**Picking from crystals that contain tantalum by shear modulus**

Goal: which of 14 crystals that contain tantalum has a shear modulus of 65.2 GPa, within 5.0 GPa? Shear modulus calculated one candidate at a time, with SevenNet-0 in SevenNet.

Known from earlier runs: the mean nearest-neighbour distance of each candidate. See the table.

```
candidate           mean nearest-neighbour distance (Å)
HfTaNbN3 (Amm2)                                   2.255
Ti3TaAl6Ni2 (P2/m)                                2.591
ZrTaC2 (P4/mmm)                                   2.289
TaNbCo6 (P4/mmm)                                  2.572
SrCaTa2O6 (Amm2)                                  2.156
TaMo (CsCl type)                                  2.802
Ba2TiTaO6 (Fm-3m)                                 2.208
Ta6Nb (R-3)                                       2.867
Zr2TaNbN4 (Pmm2)                                  2.237
TiTaCo3Ru3 (P-4m2)                                2.628
Ta2NbAl9 (C2/m)                                   2.721
ScTa2GaO8 (Imm2)                                  1.989
TaMnAlCo (F-43m)                                  2.588
Ta4CoRu (P4/mmm)                                  2.578
```

For crystals that contain tantalum, a larger mean nearest-neighbour distance mostly goes with a lower shear modulus. That is from earlier results. We use it to pick the next candidate.

Started with Ta6Nb. Got 10.7 GPa. This is below the target, so a crystal with a smaller mean nearest-neighbour distance is next: Ta4CoRu, with 2.578 Å. It gives 14.8 GPa. Under target, so smaller mean nearest-neighbour distance next. Candidate HfTaNbN3, mean nearest-neighbour distance 2.255 Å. Result: 138.2 GPa. Too high. Next comes TaNbCo6, whose mean nearest-neighbour distance is larger at 2.572 Å. Its result is 62.0 GPa. This crystal is the one we wanted. Search done after four runs.